For AlRu (CsCl type), we vary the biaxial strain in the (111) plane and calculate the Drude plasma energy with PBE in VASP 6.6.1 until it meets 7.820 eV, within 0.010 eV. We can run calculations only at -2.25, -1.5, -0.75 and 0 %.

A first run at 0 % returns 7.688 eV. An extreme setting gives the first value, and that value is too low. The search therefore continues on the one remaining side with -1.5 %, which returns 7.851 eV. The next run goes to -0.75 %, inside the interval from -1.5 % to 0 % that contains the target. It returns 7.785 eV. The search ends without a match. -1.5 % and -0.75 % are adjacent settings whose results enclose the target of 7.820 eV, but neither lies within the tolerance. The best result comes from -1.5 %, which gives 7.851 eV. Interpolating linearly, the target corresponds to about -1.15 %.

The table below lists all runs described above in the order in which they were made.

```
strain (%)  Drude plasma energy (eV)
0                              7.688
-1.5                           7.851
-0.75                          7.785
```